Screening crystals of space group P3m1 that contain nitrogen for a target elastic constant C11

The aim is to find, among 14 crystals of space group P3m1 that contain nitrogen, one with an elastic constant C11 of 167.95 GPa, within 20.00 GPa. We calculate the elastic constant C11 for one candidate at a time with PBEsol in VASP 6.6.1. Earlier calculations give the volume per atom of each candidate, listed below.

```
candidate,volume per atom (Å³)
TiWN,11.9
AlSb2P2N,20.9
InBPN,13.7
YScInN3,12.7
AlBPN,11.4
HfNbW2N4,10.4
GaBPN,11.7
HfNbMo2N4,10.3
TaWMoN3,10.2
Zr2NbCN2,11.6
GaInN2,13.4
Ta3NbN2,13.3
Al2InP2N,18.5
AlGa5As2N4,14.6
```

In earlier results for crystals of space group P3m1 that contain nitrogen, the ones with a larger volume per atom have mostly had a lower elastic constant C11. We use this to pick the next candidate.

1. Starting with AlSb2P2N, we get 115.14 GPa.
2. Since that is too low, we pick Al2InP2N, whose volume per atom is smaller at 18.5 Å³. Its result is 165.85 GPa.

This is the crystal the search was after, found after two runs.